Which biaxial strain in the (110) plane gives GdN (rock salt) a volume per atom of 15.29 Å³, within 0.02 Å³? We find out by calculation with PET-OMat-S in UPET. Only the settings -1, -0.5, 0, +0.5 and +1 % are open to us.

At +0.5 %, the first run yields 15.64 Å³. At this point the value is too high. A known fact helps here: stretching a crystal usually gives it more volume. It points the search toward 0 %. The value for 0 % is 15.53 Å³. Draw a straight line through the last two results. It meets the target near −1.09 %. We run the nearest setting, −1 %, and get 15.30 Å³. This meets the target within the tolerance. The search took three runs.